Locating the biaxial strain in the (001) plane at which Si3Sn2 (Cm) attains a given density

We seek the biaxial strain in the (001) plane at which the density of Si3Sn2 (Cm) equals 3.94 g/cm³ to within 0.01 g/cm³. The calculations use PBE as implemented in SIESTA. Runs are limited to -2, -1, 0, +1 and +2 %, and no intermediate settings are available.

The initial calculation at 0 % yields 4.05 g/cm³. Physically, stretching a crystal usually lowers its density. As the value so far is too high, the next run was made with +2 %, which yields 3.94 g/cm³. With this, the target of 3.94 g/cm³ is met within the tolerance, and the search stops here.